We look among 10 gallium-doped crystals for a substitution energy of 1.0 eV, within 0.1 eV. The substitution energy is computed for a single candidate at a time, using PBE in GPAW.

Past calculations have worked out the change in volume per atom for each of these crystals. The table below collects them.

```
candidate   crystal structure                      defect  change in volume (%)
LiAg2                   P-3m1  Ga-doped, cell of 27 atoms                  0.00
NbC               zinc blende  Ga-doped, cell of 32 atoms                 -0.15
Cd3Se2S                 P-3m1  Ga-doped, cell of 24 atoms                 -0.98
Ge2SnTeSe2               P3m1  Ga-doped, cell of 24 atoms                 -2.15
GeSnC2                   P3m1  Ga-doped, cell of 32 atoms                  0.25
ZnCdTeSe                 P3m1  Ga-doped, cell of 32 atoms                  1.44
Sn4SeS7                   R3m  Ga-doped, cell of 24 atoms                 -2.09
ZnCdSeS                  P3m1  Ga-doped, cell of 32 atoms                 -0.25
Zn5Te3Se2                 R3m  Ga-doped, cell of 30 atoms                  1.40
Li                        hcp  Ga-doped, cell of 36 atoms                 -2.97
```

Earlier results for gallium-doped crystals show a pattern. Those with a larger change in volume per atom mostly have a higher substitution energy. This guides the choice of the next candidate. For Ga-doped Sn4SeS7, the first candidate, the substitution energy is 0.8 eV. Too low. Ga-doped ZnCdSeS has a larger change in volume per atom, namely -0.25 %, so it comes next. It gives 0.6 eV. Ga-doped ZnCdSeS breaks the rule of thumb. Its result is further from the target. Other things besides the change in volume per atom matter. The search continues. To bring the value up, we need a larger change in volume per atom. Ga-doped GeSnC2 has 0.25 % and gives 0.7 eV. To bring the value up, we need a larger change in volume per atom. Ga-doped Zn5Te3Se2 has 1.40 % and gives 1.0 eV. This is the crystal the search was looking for.